## Tuning the work function of W3Si4Ge2 (C2/m) by thickness of a film with (001) faces

Aim: find the thickness of a film with (001) faces at which W3Si4Ge2 (C2/m) has a work function of 4.801 eV, within 0.040 eV. The runs use PBE in CP2K. Before these calculations, all structures were relaxed with PBEsol. Worth bearing in mind that runs are limited to 4.5, 9, 13.5 and 18 Å.

We begin at 18 Å, which gives 4.121 eV. Value too low on the first run, at the limit of the range. With only one side left to try, 13.5 Å is the obvious next step. It returns 4.123 eV. Going the right way, though not yet far enough. At 9 Å the result is 4.147 eV. The value moved towards the target without reaching it, so we go further, to 4.5 Å, and get 4.823 eV. This meets the target of 4.801 eV to within the tolerance, and the search ends.

Table of runs below, listed in the order they were carried out.

| thickness (Å) | work function (eV) |
|---|---|
| 18 | 4.121 |
| 13.5 | 4.123 |
| 9 | 4.147 |
| 4.5 | 4.823 |